# Films that contain oxygen with a target maximum atomic spin moment: a computational search

Among 8 films that contain oxygen, we seek one with a maximum atomic spin moment of 1.3 μB within 0.1 μB. The maximum atomic spin moment is calculated for one candidate at a time with PBE in CP2K. Structural relaxation preceded the present calculations and was carried out with PBEsol.

Earlier calculations provide the density of states near the Fermi level for every candidate, as summarised in the following table.

| candidate | crystal structure | film | DOS within 0.2 eV of the Fermi level (states/eV per atom) |
|---|---|---|---|
| SrFeCuO3(010) | Amm2 | 3.9 Å | 0.31 |
| TiRuO4(100) | Cmmm | 6.5 Å | 0.68 |
| VO2(001) | P4_2/mnm | 5.6 Å | 0.45 |
| CrO2(100) | – | 9 Å, O at the surface | 0.37 |
| TaCrO4(010) | Cmmm | 9.8 Å | 0.14 |
| Ti3SO5(110) | – | 10 Å, S at the surface | 0.15 |
| TiOF(0001) | R-3m | 5.8 Å | 0.69 |
| Mg5Mn2Zn3O10(001) | – | 11 Å, Mn at the surface | 0.04 |

Within films that contain oxygen, a higher density of states near the Fermi level has mostly been found together with a smaller maximum atomic spin moment in previous results, and this observation informs which candidate is examined next. The search starts with TaCrO4(010), which gives 3.0 μB. This result is too high, so a crystal with a higher density of states near the Fermi level is chosen next: CrO2(100), with a density of states near the Fermi level of 0.37 states/eV per atom. It gives 2.5 μB. With the result too high, VO2(001) is selected for its higher density of states near the Fermi level (0.45 states/eV per atom). Its calculated value is 1.3 μB. This crystal is therefore the one sought, and the search ends after three runs.